The aim is a density of 22.87 g/cm³ for Os (hcp), within 0.05 g/cm³, and the setting to vary is the biaxial strain in the (0001) plane. Each run is an optB86b-vdW calculation in VASP. Runs are possible at -1.6, -0.8, 0, +0.8 and +1.6 %, and at no other settings.

The first run, at 0 %, gives 22.30 g/cm³. I have a value that is too low. Because stretching a crystal usually lowers its density, the next setting to try is -1.6 %, and it yields 22.85 g/cm³. That meets the target 22.87 g/cm³ within the tolerance, and I stop.